The target is an elastic constant C11 of 606.2 GPa for HfN (rock salt), with a tolerance of 6.0 GPa. We vary the pressure and compute each setting with PET-OMAD-S in UPET. The setup permits runs at 0, 3, 6 and 12 GPa. No intermediate or further settings enter the calculation.

We start at 0 GPa and obtain 582.4 GPa.

The value from the first run is too low. That run used an extreme setting, so the search moves to the one side left open and tries 6 GPa. The result is 624.1 GPa.

A straight line through the last two runs reaches the target at about 3.4 GPa. The nearest available setting is 3 GPa, and it gives 602.3 GPa.

This is close enough to the target of 606.2 GPa, and the protocol ends after three runs.